Which biaxial strain in the (001) plane brings the density of BaSr2Sn3O9 (P4/mmm) to 6.480 g/cm³, within 0.030 g/cm³? PBEsol calculations in VASP give the answer. The only available settings are -3, -1.5, 0, +1.5 and +3 %.

Starting at -3 % gives 6.892 g/cm³. The current result is too high. This points to 0 %, because stretching a crystal usually lowers its density, and the run at 0 % gives 6.604 g/cm³. From the last two runs, a straight line points to about +1.3 %. Running at the nearest setting, +1.5 %, gives 6.461 g/cm³. This is within tolerance of the target, so the search ends.